Crystals that contain scandium with a given formation energy

The formation energy of 11 crystals that contain scandium is calculated one by one with r2SCAN in VASP until one comes to -0.71 eV/atom within 0.10 eV/atom.

Known mean nearest-neighbour distance of the candidates, from earlier calculations:

| candidate | structure | mean nearest-neighbour distance (Å) |
|---|---|---|
| Na3ScI4F2 | I4/mmm | 2.58 |
| LaSc3 | Fm-3m | 3.30 |
| ScAlGeO | R-3m | 2.12 |
| ScF3 | ReO3 type | 2.02 |
| ScNbSiGeO8 | I-4m2 | 1.75 |
| YScGa2N4 | R-3m | 2.21 |
| Sc2Al3GaN6 | Amm2 | 2.02 |
| Mg2Sc | P6_3/mmc | 3.20 |
| Sc5In3N8 | P3m1 | 2.16 |
| YSc5N6 | P4/mmm | 2.23 |
| Sc4C3N | Pm-3m | 2.32 |

Within crystals that contain scandium, earlier data link a larger mean nearest-neighbour distance with a higher formation energy in most cases. This guides the choice, and the rule is not applied beyond crystals that contain scandium.

ScNbSiGeO8 comes first and gives -2.86 eV/atom.

The result falls short of the target. Next is Sc4C3N, whose mean nearest-neighbour distance is larger at 2.32 Å, and it gives -0.76 eV/atom.

This matches the target of -0.71 eV/atom within the tolerance, so the crystal is the one looked for.